The aim here is to find the share of Al replaced by Ga at which TiAl3O6 (R3) has a maximum atomic spin moment of 0.880 μB, within 0.005 μB. The maximum atomic spin moment was calculated with optB88-vdW in SIESTA 5.4.2. The geometries entering these calculations come from a prior relaxation with PBEsol. Only the settings 0, 33.3, 66.7 and 100 % are accessible in these calculations.

Starting at 66.7 %, we obtain 0.845 μB.

This is too low, and a single run does not show in which direction to move, so a second run was made at 100 %. It gives 0.777 μB.

The change was in the wrong direction, so we tried 33.3 %, on the opposite side. This gives 0.865 μB.

The last step helped but was not large enough. A run further on, at 0 %, gives 0.878 μB.

This value is close enough to the target of 0.880 μB, and no further runs are needed.